The goal here is to find, among 8 crystals of space group I-4, one with a maximum zone-centre phonon frequency without LO shift of 303.91 cm⁻¹, within 20.00 cm⁻¹. Candidates were calculated one after another with SevenNet-0+D3(BJ) in SevenNet.

The table lists the volume per atom of the candidates, as obtained in earlier calculations.

```
candidate   volume per atom (Å³)
In2HgS4                    25.49
ZrHfGe2O8                  10.52
ZrHfTiGeO8                 10.62
ZrSi2GeO8                   9.32
ZrHfGeSnO8                 11.09
Li2GePbTe4                 32.76
YNbSi2O8                   10.09
BSbO4                      13.38
```

Within crystals of space group I-4, the volume per atom and the maximum zone-centre phonon frequency without LO shift have mostly moved in opposite directions in earlier results: a larger volume per atom, a lower maximum zone-centre phonon frequency without LO shift. That helps decide where to look.

The search begins with ZrSi2GeO8, which gives 885.69 cm⁻¹. That is too high, so a crystal with a larger volume per atom comes next: In2HgS4, with a volume per atom of 25.49 Å³. It gives 305.95 cm⁻¹. That settles it. This crystal is the one looked for, after two runs in total.